# Adjustment of biaxial strain in the (001) plane to reach a set band gap for Al2O3 (C2/m)

The aim was to find the biaxial strain in the (001) plane at which the band gap of Al2O3 (C2/m) reached 4.26 eV, within 0.01 eV. This was determined by calculations with LDA in Quantum ESPRESSO. The crystal structures had been relaxed beforehand with PBE. The available settings were limited to 0, +0.5, +1 and +1.5 %, and no runs were made at other values.

A first calculation at 0 % yielded 4.38 eV.

The value from the first run was too high, and that run had already used a setting at the limit of the range. This left settings on one side only. The run with +0.5 % gave 4.32 eV.

A linear estimate from the last two runs gave about +1.00 %, and the calculation was therefore made at +1 %, the nearest setting, yielding 4.26 eV.

This was within the tolerance, and the search ended.

A record of all runs, kept in the order in which they were made, follows.

\begin{tabular}{lr}
\hline
strain (\%) & band gap (eV) \\
\hline
0 & 4.38 \\
0.5 & 4.32 \\
1 & 4.26 \\
\hline
\end{tabular}